Among 12 crystals of space group P-43m, I searched for one whose density is 7.172 g/cm³ to within 0.200 g/cm³. Each candidate was calculated separately with HSE06 in VASP 6.6.1.

For every candidate, the mean atomic mass was known beforehand. It is listed below.

<table>
<tr><th>candidate</th><th>mean atomic mass (u)</th></tr>
<tr><td>GaB3N4</td><td>20</td></tr>
<tr><td>Mg4Se3S</td><td>46</td></tr>
<tr><td>MnBe3Se4</td><td>50</td></tr>
<tr><td>Sc3GaN4</td><td>33</td></tr>
<tr><td>Zn3PbTe4</td><td>114</td></tr>
<tr><td>MgHg3Te4</td><td>142</td></tr>
<tr><td>ZnPb3Te4</td><td>150</td></tr>
<tr><td>Hg3PbTe4</td><td>165</td></tr>
<tr><td>Ti4PdPt3Ge4</td><td>98</td></tr>
<tr><td>Zn3CuS4</td><td>48</td></tr>
<tr><td>Ga4BiAs3</td><td>89</td></tr>
<tr><td>Ca4H7F</td><td>16</td></tr>
</table>

Among crystals of space group P-43m, earlier results indicate that a higher mean atomic mass usually comes with a higher density. This tells me which candidate to try. I began with MgHg3Te4, whose density I calculated as 6.745 g/cm³. The result is below the target. Next came ZnPb3Te4, with a higher mean atomic mass of 150 u, which gave 5.818 g/cm³. For ZnPb3Te4 the value moved the wrong way, so the mean atomic mass is only a rough guide. The search continued. To bring the value up, I picked Hg3PbTe4, with a higher mean atomic mass (165 u), and got 7.101 g/cm³. This crystal is the one I was looking for.